The question now is at which biaxial strain in the (001) plane the mean nearest-neighbour distance of Zn3Cd3Te5S (Cm) reaches 2.593 Å, to within 0.001 Å. I answer it with PBEsol calculations in VASP 6.6.1. Keep in mind that the only settings I am able to compute are -1.5, -1, -0.5 and 0 %.

At −1.5 % I obtain 2.574 Å. So far the result is too low, and I know that stretching a crystal usually moves its atoms apart. That points me to −1 %. It gives 2.580 Å. From a straight line through the two latest points I estimate about +0.08 %. So I run at 0 %, the nearest setting available, and find 2.593 Å. That meets the target 2.593 Å within the tolerance, and I stop.